**Finding the biaxial strain in the (110) plane that gives YO (zinc blende) a chosen volume per atom**

For YO (zinc blende), the task is to find the biaxial strain in the (110) plane at which the volume per atom equals 17.724 Å³ to within 0.040 Å³. The runs below are PBEsol calculations done in GPAW. Calculations are available at -2, -1, 0, +1 and +2 % and at no other settings.

At -2 %, the first run gives a value of 17.307 Å³. To correct a value that is too low, we use the fact that stretching a crystal usually gives it more volume. This leads to -1 %, and the run gives 17.498 Å³. A straight line through the last two runs reaches the target at about +0.2 %. The nearest available setting is 0 %, which gives 17.700 Å³. This meets the tolerance, and the search finishes.